We want the share of As replaced by Sb at which Ga2In2AsP3 (Pmm2) has a lattice parameter c of 5.95 Å, give or take 0.01 Å. I used PET-OMat-S in UPET to find it. Any run would have to use one of 0, 33.3, 66.7 and 100 %.

At 66.7 %, the first result is 5.90 Å.

The value is below the target. With a single run the direction is unclear, so I tried 100 %. That gives 5.94 Å.

That is close enough to the target of 5.95 Å, and I stopped there.